The target was a mean nearest-neighbour distance of 1.94 Å, within 0.03 Å, and the candidates were 12 crystals of space group Cm. I calculated them one at a time with PET-MAD-S 1.6 in UPET. For every candidate the mean atomic mass was already available, as listed below.

| candidate | mean atomic mass (u) |
|---|---|
| NbW3Si6Ge2 | 79.85 |
| ScGa5N6 | 39.80 |
| Al6GaSbAs6 | 57.35 |
| Au4Pb2SbAs2P | 150.49 |
| Sn2Bi2Te4Se | 138.31 |
| Ge2SnTe2S | 91.87 |
| Sn2Sb2Se5 | 97.31 |
| W4Si5C3 | 75.98 |
| Ta3NbAs2P2 | 105.94 |
| GaIn5Sb6 | 114.53 |
| In6PN5 | 65.83 |
| AlGaIn3P5 | 59.60 |

In earlier results for crystals of space group Cm, the mean nearest-neighbour distance was mostly larger when the mean atomic mass was higher, which I used to pick the next candidate.

The search began with Ta3NbAs2P2, for which I got 2.55 Å.

That was too high, so I took a crystal with a lower mean atomic mass next: ScGa5N6, with a mean atomic mass of 39.80 u. It gave 1.95 Å.

The result was within the tolerance, so the search among the crystals ended here after two runs.